Among 10 scandium-doped crystals, we look for one with a substitution energy of 0.302 eV, within 0.070 eV. We calculate candidates one by one with PBE in GPAW. From earlier calculations, each candidate has the following distance to the site's neighbours:

| candidate | crystal structure | defect | mean distance to neighbours (Å) |
|---|---|---|---|
| Y2O3 | Ia-3 | Sc-doped, cell of 40 atoms | 2.18 |
| NbSiC2 | P6_3mc | Sc-doped, cell of 32 atoms | 2.16 |
| Ti | fcc | Sc-doped, cell of 27 atoms | 2.97 |
| NaYF4 | R-3m | Sc-doped, cell of 24 atoms | 2.20 |
| CaH2 | Pnma | Sc-doped, cell of 24 atoms | 2.18 |
| TaSi3C4 | P3m1 | Sc-doped, cell of 32 atoms | 2.15 |
| InAlN2 | P3m1 | Sc-doped, cell of 36 atoms | 2.07 |
| YCI | – | Sc-doped, sheet, cell of 24 atoms | 2.51 |
| Ti2Si3C5 | P3m1 | Sc-doped, cell of 30 atoms | 2.16 |
| Rb2NaYF6 | Fm-3m | Sc-doped, cell of 40 atoms | 2.04 |

Among scandium-doped crystals, a larger distance to the site's neighbours mostly goes with a higher substitution energy, according to earlier results. This guides our next pick.

First we calculate Sc-doped Rb2NaYF6, which gives a substitution energy of 0.198 eV. Since the value lies below the target, we move to a larger distance to the site's neighbours and take Sc-doped InAlN2, at 2.07 Å. It yields -3.624 eV. Contrary to the rule of thumb, Sc-doped InAlN2 takes us further from the target. Clearly, the distance to the site's neighbours is not all that counts. We need a higher value, so we choose Sc-doped Ti, with a larger distance to the site's neighbours of 2.97 Å. Its result is 0.369 eV. This is the crystal we are looking for, so the search stops here.